# Search over strain along [010] under uniaxial stress for a chosen minimum direct gap of HfTiO4 (Pc)

The task is to find the strain along [010] under uniaxial stress at which HfTiO4 (Pc) has a minimum direct gap of 5.055 eV, to within 0.003 eV. I use GLLB-SC in GPAW 26.7.0 for the runs. The crystal structures used here had been relaxed beforehand with PBE. The available settings are 0, +1.2, +2.4 and +3.6 %. I cannot run the calculation at any other value.

The run at +2.4 % comes first and gives 5.061 eV. That is too high, and one run does not tell me which way to go, so I make a second run at +3.6 %. It gives 5.053 eV. With that, the target is met and no further runs are needed.